What we set out to find was the biaxial strain in the (001) plane that brought the volume per atom of ReMo2S6 (Cm) to 16.3 Å³ within 0.1 Å³, using PBE+D3(BJ) calculations in VASP. Only the settings -4.5, -3, -1.5 and 0 % are admissible for the calculations.

We started at 0 % and got 17.0 Å³.

At this point the value was too high. We knew that stretching a crystal usually gives it more volume, so we moved to −1.5 %, which gave 16.7 Å³.

We drew a straight line through the last two points, which hit the target near −3.5 %. We ran at −3 %, the closest setting we had, and got 16.3 Å³.

That was within the tolerance, so we stopped there.